Calculations with rigid-ion Morse in LAMMPS are used to find the strain along [001] under uniaxial stress at which SiGeO4 (Cmmm) has a uniaxial stress of 9.66 GPa, within 1.00 GPa. Runs are available only at the following settings: -2.4, -1.2, +1.2 and +2.4 %.

The search starts at +1.2 %, where the result is 4.78 GPa.

The result is too low, and because more stretching needs more tensile stress, the search moves to +2.4 %. This run gives 9.07 GPa. The target of 9.66 GPa is met within the tolerance after two runs.